**Finding the biaxial strain in the (010) plane that gives AlGa2InP4 (Pm) a chosen density**

At which biaxial strain in the (010) plane does the density of AlGa2InP4 (Pm) reach 3.764 g/cm³, within 0.004 g/cm³? This is answered by calculations with PBE in VASP. We can perform runs at 0, +0.5, +1 and +1.5 %, but at no other settings.

The first run, at +1.5 %, gives 3.709 g/cm³. The present result is too low, and stretching a crystal usually lowers its density. This points to +1 % as the next setting. There the value comes out at 3.737 g/cm³. From the last two results a linear estimate of +0.52 % follows. The nearest available setting to this is +0.5 %, which gives 3.764 g/cm³. The result lies close enough to the target of 3.764 g/cm³, and the search stops after three runs.